The aim is to find, among 10 crystals of four elements, one with a volume per atom of 21.32 Å³, within 0.40 Å³. Candidates are calculated one after the other with PBE in VASP 6.6.1.

The mean atomic mass of every candidate is already known and is listed below.

| candidate | mean atomic mass (u) |
|---|---|
| MnCu2GeS4 (Pmn2_1) | 47.86 |
| SrFeNO2 (P4/mmm) | 37.89 |
| MgFeNi2B2 (C222) | 36.53 |
| Ti3Pb3S2O2 (C2) | 86.13 |
| Hf2TiVN4 (P2/m) | 63.98 |
| In3Cu3AgSn (Pmm2) | 95.21 |
| InAuSeS (R3m) | 105.71 |
| Mg3ZnGe4O12 (C2) | 31.04 |
| Ba2CrNiO6 (P4/mmm) | 48.13 |
| Nd2Cr2GeS8 (Cmc2_1) | 55.51 |

The choice of the next candidate follows a trend from earlier results for crystals of four elements: where the mean atomic mass is higher, the volume per atom is mostly larger as well.

1. First, Ti3Pb3S2O2 is calculated. Result: 20.16 Å³.
2. The result falls short of the target. Next comes In3Cu3AgSn, whose mean atomic mass is higher at 95.21 u. Result: 19.36 Å³.
3. Contrary to the rule of thumb, In3Cu3AgSn lies further from the target. Factors other than the mean atomic mass play a part. The search goes on. Since the value is below the target, the search moves to a higher mean atomic mass. InAuSeS, at 105.71 u, yields 21.42 Å³.

With this result inside the tolerance, the crystal is identified and the search is complete after three runs.